The search covers 9 films that contain phosphorus, looking for an ionisation energy of 5.39 eV give or take 0.02 eV. Each candidate is calculated in turn, with HSE06@PBE in GPAW 26.7.0. The structures used here were relaxed in advance at the PBE level.

The table lists the band gap for each candidate, taken from earlier calculations.

| candidate | crystal structure | film | band gap (eV) |
|---|---|---|---|
| Al2InP3(010) | Imm2 | 12.0 Å | 1.8 |
| Ga4As3P(010) | Cm | 10.1 Å | 1.5 |
| Al2Ga4Sb4AsP(010) | – | 9 Å, P at the surface | 1.3 |
| Ga2PN(11-20) | – | 8 Å, N at the surface | 1.8 |
| Ga3In2P5(010) | Cm | 6.0 Å | 1.2 |
| GaInP2(11-20) | P3m1 | 6.1 Å | 1.8 |
| Al2InAs2P(100) | Imm2 | 6.1 Å | 1.1 |
| Al2SbP(010) | Cm | 8.3 Å | 1.6 |
| Al2GaAsP2(010) | Imm2 | 5.9 Å | 1.0 |

Earlier results suggest a rule for films that contain phosphorus. Those with a larger band gap mostly show a higher ionisation energy, and the next candidate is picked accordingly. Starting with Al2SbP(010), the result is 5.59 eV. Too high. The next candidate should have a smaller band gap, so Al2Ga4Sb4AsP(010) (1.3 eV) is tried. It gives 5.00 eV. On a linear estimate the target needs a band gap of about 1.5 eV. Among the remaining candidates, Ga4As3P(010) is closest at 1.5 eV. Its result is 5.40 eV. That result meets the target of 5.39 eV, and the search stops after three runs.